# Band gap of GaN (wurtzite) as a function of shear strain between [1-100] and [0001]

We want the shear strain between [1-100] and [0001] that brings the band gap of GaN (wurtzite) to 2.98 eV. A deviation of up to 0.01 eV is accepted. The runs use G0W0@PBE, in VASP. The calculations used structures already relaxed with a different method, PBEsol. The available settings are 0, +1.8, +3.6 and +5.4 %. No others can be run.

To begin, we take 0 %. This yields 3.13 eV.

The first setting was the outermost one available. Its value was too high. So the remaining choices all lie on one side. We try +3.6 % next and obtain 2.98 eV. The target is met, so the search finishes.